# Finding the biaxial strain in the (0001) plane that gives InSe (P6_3/mmc) a chosen minimum optical phonon frequency

This section finds the biaxial strain in the (0001) plane at which InSe (P6_3/mmc) has a minimum optical phonon frequency of 19.3 cm⁻¹, within 0.2 cm⁻¹. The runs use PBE+D3(BJ) in VASP. The available runs are limited to -4.5, -3, -1.5 and 0 %.

A first run is made at 0 %. The result is 10.6 cm⁻¹. The opening run used the extreme setting at one end. Its result was too low. So the search moves inward to -1.5 %. This gives 15.7 cm⁻¹. A straight line through the last two points crosses the target at about -2.6 %. The run at -3 %, the nearest setting, gives 19.4 cm⁻¹. This meets the target of 19.3 cm⁻¹ within the tolerance. The search is complete.